**Search over biaxial strain in the (111) plane for a given volume per atom of SiGe7 (P-43m)**

At which biaxial strain in the (111) plane does the volume per atom of SiGe7 (P-43m) come to 21.84 Å³, within 0.05 Å³? Calculations with PET-OMAD-S in UPET 0.3.1 are used to answer this. Only the following settings can be computed: -1.6, -0.8, 0, +0.8 and +1.6 %.

The initial run is at 0 %. It gives 22.38 Å³. The next run uses -0.8 % and gives 22.11 Å³. It was chosen because the value so far is too high and stretching a crystal usually gives it more volume. A straight line through the last two runs reaches the target at about -1.60 %. The nearest available setting is -1.6 %, which gives 21.84 Å³. The result lies close enough to the target of 21.84 Å³, so no further run is needed.